Target: volume per atom of Sc2AlIn3N6 (Cm) equal to 11.612 Å³, tolerance 0.020 Å³. Variable: biaxial strain in the (001) plane. Method: PBE. Program: VASP 6.6.1. Runs are available only at the following settings: -3.6, -2.4, -1.2 and 0 %.

At 0 %, the calculated value is 11.808 Å³.

The current result is too high. It is known that stretching a crystal usually gives it more volume. Accordingly, -1.2 % is chosen next. Result: 11.653 Å³.

The last step went in the right direction but not far enough. The next run is at -3.6 %, further on, and gives 11.508 Å³.

From a linear estimate the target lies at about -1.9 %. At -2.4 %, the nearest available setting, the value is 11.539 Å³.

No available setting meets the tolerance. The target of 11.612 Å³ falls between the results for -2.4 % and -1.2 %, which are adjacent settings. Closest result: 11.653 Å³, with -1.2 %. A straight line between the two results gives the target at approximately -1.6 %.

All runs described above are listed below in order of execution.

```
strain (%)  volume per atom (Å³)
0                         11.808
-1.2                      11.653
-3.6                      11.508
-2.4                      11.539
```